### Matching a wanted formation energy within crystals that contain tungsten: a computational search

This search covers 12 crystals that contain tungsten and targets a formation energy of -0.4001 eV/atom within 0.0500 eV/atom. The formation energy is calculated for each candidate in turn, with r2SCAN in VASP 6.6.1.

For each candidate, the mean nearest-neighbour distance is already known from earlier calculations:

```
candidate   structure  mean nearest-neighbour distance (Å)
TaWMo            Cmmm                               2.7491
NbW4MoC6           Cm                               2.1865
WMoSi4         P4/nmm                               2.5864
TaRuWMo         F-43m                               2.7294
Ta2W2Si7Ge         Pm                               2.6295
In6WO12           R-3                               2.0243
WMo2N3       P6_3/mmc                               2.1707
TiWN2            Pmm2                               2.1490
TaW6             Fmmm                               2.7411
NbW2Si5Sn          Cm                               2.6292
HfWSi4           Amm2                               2.5751
Ni4W             I4/m                               2.5097
```

For crystals that contain tungsten, earlier results suggest that the formation energy is mostly higher where the mean nearest-neighbour distance is larger, and the search follows this trend.

HfWSi4 comes first, and its formation energy is -0.1576 eV/atom. The value is above the target. The next candidate should have a smaller mean nearest-neighbour distance. NbW4MoC6 has 2.1865 Å, and it gives -0.2191 eV/atom. To bring the value down, the search moves to a smaller mean nearest-neighbour distance and takes WMo2N3 (2.1707 Å), which gives -0.4318 eV/atom. This crystal fits the search, and no further candidates need to be checked.